To find a crystal with a band gap of 2.5 eV within 0.1 eV among 13 crystals that contain barium, candidates are calculated one after another with PBEsol in SIESTA. Earlier calculations give the formation energy of each candidate, listed in the table below.

```json
[
  {"candidate": "Ba3Sc2O6", "structure": "I4/mmm", "formation energy (eV/atom)": -3.2841},
  {"candidate": "BaLu2Ti", "structure": "P-6m2", "formation energy (eV/atom)": 0.3007},
  {"candidate": "BaHf2PbO6", "structure": "Pmm2", "formation energy (eV/atom)": -3.1313},
  {"candidate": "Ba2SrHf2TiO9", "structure": "Cmmm", "formation energy (eV/atom)": -3.5287},
  {"candidate": "Ba4PbO5", "structure": "I4/mmm", "formation energy (eV/atom)": -2.4531},
  {"candidate": "Ba2WPbO6", "structure": "I4/m", "formation energy (eV/atom)": -2.4966},
  {"candidate": "BaTiSnPbO6", "structure": "P4_2/mmc", "formation energy (eV/atom)": -2.4166},
  {"candidate": "BaCa2Ta3O9", "structure": "P-3m1", "formation energy (eV/atom)": -3.0154},
  {"candidate": "BaTaAlPbO6", "structure": "F-43m", "formation energy (eV/atom)": -2.8157},
  {"candidate": "BaY2PtO5", "structure": "Immm", "formation energy (eV/atom)": -2.5446},
  {"candidate": "BaTi2SnS6", "structure": "P4/mmm", "formation energy (eV/atom)": -1.3465},
  {"candidate": "Ba2SrHf3O9", "structure": "Cmmm", "formation energy (eV/atom)": -3.6024},
  {"candidate": "BaSrO4", "structure": "Amm2", "formation energy (eV/atom)": -2.0468}
]
```

For crystals that contain barium, earlier results link a higher formation energy with a smaller band gap in most cases, which indicates where to look next. For Ba2WPbO6, the first candidate, the result is 2.0 eV. With the result below the target, the search moves to a lower formation energy and takes BaCa2Ta3O9 (−3.0154 eV/atom), which gives 0.0 eV. BaCa2Ta3O9 does not follow the rule of thumb, since its result lies further from the target. Factors besides the formation energy play a part, and the search continues. With the result below the target, the search moves to a lower formation energy and takes Ba2SrHf3O9 (−3.6024 eV/atom), which gives 3.5 eV. Following a straight line through the two latest results, the target lies at a formation energy near −3.4347 eV/atom, so Ba2SrHf2TiO9 (−3.5287 eV/atom), the nearest remaining candidate, is tried and gives 2.5 eV. This is the crystal sought, and the search ends.